### The biaxial strain in the (100) plane that gives ZrGePb2N4 (Cm) a chosen minimum direct gap

For ZrGePb2N4 (Cm), the minimum direct gap depends on biaxial strain in the (100) plane. The aim is a value of 2.175 eV, within 0.020 eV. The calculations are done with PBEsol in VASP 6.6.1. The settings at which a calculation may be performed are restricted to -3, -2, -1 and 0 %.

The first result is 2.270 eV. It comes from the run at 0 %. An end setting was tried first, and the value was too high. The remaining settings all lie on one side of it. Next comes -1 %, which gives 2.210 eV. A linear estimate puts the target near -1.6 %. The nearest setting available is -2 %. There the result is 2.134 eV. Between -2 % and -1 % there is no other setting. The target, 2.175 eV, falls between their results. Neither is close enough. The best result is 2.210 eV, from -1 %. Interpolating linearly gives an estimate of about -1.5 %.